### Sifting through crystals that contain tantalum for a given formation energy

Which of 10 crystals that contain tantalum has a formation energy of −2.1652 eV/atom, within 0.0900 eV/atom? Calculations with LDA in GPAW, one candidate at a time, can find out. The table below lists the mean atomic mass of each candidate, known beforehand.

| candidate | mean atomic mass (u) |
|---|---|
| TiTaPb2O6 (P4/mmm) | 73.9 |
| TaVSb2O10 (Cm) | 45.4 |
| HfTaB2 (P4/mmm) | 95.3 |
| HfTaC2 (P-3m1) | 95.9 |
| TaWSi (Cmcm) | 131.0 |
| TaN (rock salt) | 97.5 |
| Hf2TiTaO8 (Pmm2) | 59.5 |
| HfTaNbC3 (P3m1) | 81.4 |
| HfTaC (R3m) | 123.8 |
| TaCrC2 (R-3m) | 64.2 |

Guided by earlier results for crystals that contain tantalum, the search relies on the finding that those with a higher mean atomic mass mostly show a higher formation energy.

1. To begin, TaCrC2 is calculated. Its formation energy is −0.2393 eV/atom.
2. Above the target, then. Next in line is TaVSb2O10, chosen for its lower mean atomic mass of 45.4 u, and it gives −2.1875 eV/atom.

This crystal fits, and the search ends here.